## Screening crystals of three elements for a given elastic constant C12

Which of 10 crystals of three elements has an elastic constant C12 of 113.5 GPa, within 3.0 GPa? To answer this, candidates are calculated one after another using PBE+D4 in CP2K 2026.2.

The candidates and their volume per atom, as obtained in earlier calculations, are tabulated below.

| candidate | volume per atom (Å³) |
|---|---|
| K3SbTe4 (I-43m) | 37.48 |
| GaInN2 (P3m1) | 13.69 |
| In3AsP2 (I-4m2) | 26.74 |
| In3SbP2 (P3m1) | 28.76 |
| MgZnSe2 (R3m) | 24.73 |
| GaInS2 (P-6m2) | 23.52 |
| Li4SeS (R-3m) | 16.44 |
| Al2AsP (R3m) | 21.50 |
| Al2GaAs3 (P3m1) | 22.86 |
| ZnSiN2 (R3m) | 10.56 |

For crystals of three elements, previous results indicate that the elastic constant C12 is mostly lower where the volume per atom is larger, and the search makes use of this. A first calculation, for In3AsP2, returns 28.3 GPa. Since the result is below the target, ZnSiN2 is chosen next for its smaller volume per atom of 10.56 Å³. Its result is 114.8 GPa. This meets the target of 113.5 GPa to within tolerance, and the search among the crystals ends.